The biaxial strain in the (001) plane is varied until the band gap of GaAlSb2 (P-4m2) comes to 0.327 eV, within 0.010 eV. The runs use LDA in CP2K 2026.2. Only 0, +0.75, +1.5 and +2.25 % are possible as settings for the runs.

The first run, at 0 %, gives 0.452 eV. The first run used a setting at one end of the range, and its result was too high. Only settings on one side of it remain. The next run uses +1.5 % and gives 0.327 eV. That lies within the tolerance around the target of 0.327 eV. The search stops here.